Goal: among 8 films that contain molybdenum, find one with a band gap of 2.1 eV, within 0.1 eV. Band gap is calculated one candidate at a time with PBE in the unnamed code. Earlier calculations supply mean nearest-neighbour distance for all candidates, listed below.

| candidate | crystal structure | film | mean nearest-neighbour distance (Å) |
|---|---|---|---|
| NiMoSi(110) | – | 10 Å, Mo at the surface | 2.3777 |
| MoP(10-10) | NiAs type | 14.0 Å | 2.4111 |
| MoPbO4(001) | I4_1/a | 12.3 Å | 1.9075 |
| VW2MoSi8(100) | – | 9 Å, V at the surface | 2.5450 |
| Ba2ZnMoO6(110) | Fm-3m | 5.8 Å | 2.0650 |
| In2MoO6(001) | P4_2/mnm | 19.3 Å | 1.9777 |
| Ni6MoSi6(10-11) | P6/mmm | 7.4 Å | 2.3323 |
| AlWMo2N4(010) | Cm | 6.2 Å | 1.9071 |

Earlier results for films that contain molybdenum show that a larger mean nearest-neighbour distance mostly comes with a smaller band gap. This guides the choice of candidate.

Run 1, MoPbO4(001): 2.8 eV.

The result is above target, so Ba2ZnMoO6(110), with a larger mean nearest-neighbour distance of 2.0650 Å, is next. It gives 2.1 eV.

This crystal is the one the search was looking for.